## The lattice parameter a of SnTe (rock salt) as a function of share of Sn replaced by Pb

Using the unnamed code with r2SCAN+rVV10, we search for the share of Sn replaced by Pb giving SnTe (rock salt) a lattice parameter a of 6.368 Å, within 0.008 Å. Any run has to use one of 0, 25, 50, 75 and 100 %.

A first run at 50 % returns 6.415 Å. The value is above the target. With only one point, the direction is unclear, so we try 75 % and get 6.454 Å.

Next, a linear estimate: about 20 %. The nearest available setting is 25 %, and it gives 6.373 Å. That is close enough to the target of 6.368 Å, and the search stops here.

All runs, in the sequence in which they were carried out, are collected here.

| share replaced (%) | a (Å) |
|---|---|
| 50 | 6.415 |
| 75 | 6.454 |
| 25 | 6.373 |